Which of 13 crystals that contain phosphorus has a heat capacity at 300 K of 22.61 J/(K·mol of atoms), within 0.10 J/(K·mol of atoms)? Candidates are calculated one at a time with PBEsol in VASP.

From earlier calculations, the candidates have the following values of mean nearest-neighbour distance:

```
candidate  structure  mean nearest-neighbour distance (Å)
Ta2AsP            Pc                                2.538
AlPt5P        P4/mmm                                2.522
Sc2AsP        P4/mmm                                2.669
Al2InSbP2       P3m1                                2.431
La4P3Se        Pm-3m                                2.991
AlGa3P4        P-43m                                2.358
AlIn2P3         P3m1                                2.450
CaRh2P2       I4/mmm                                2.450
AlGa3P4         P3m1                                2.355
Al3GaAs3P        R3m                                2.422
LaSc3P4        Pm-3m                                2.736
CdGeP2         I-42d                                2.387
Al3AsP2         Imm2                                2.382
```

Earlier results for crystals that contain phosphorus indicate that those with a larger mean nearest-neighbour distance mostly have a higher heat capacity at 300 K, and the search uses this. Run 1: Al2InSbP2, giving 22.40 J/(K·mol of atoms). To raise the result, AlIn2P3 is tried, with a larger mean nearest-neighbour distance of 2.450 Å. It gives 22.07 J/(K·mol of atoms). AlIn2P3 runs against the heuristic: its result lies further from the target. Other factors than mean nearest-neighbour distance matter, so the search continues. Since the value is too low, the next candidate is Ta2AsP, whose mean nearest-neighbour distance is larger (2.538 Å). Result: 22.57 J/(K·mol of atoms). The search stops here, since this crystal matches 22.61 J/(K·mol of atoms).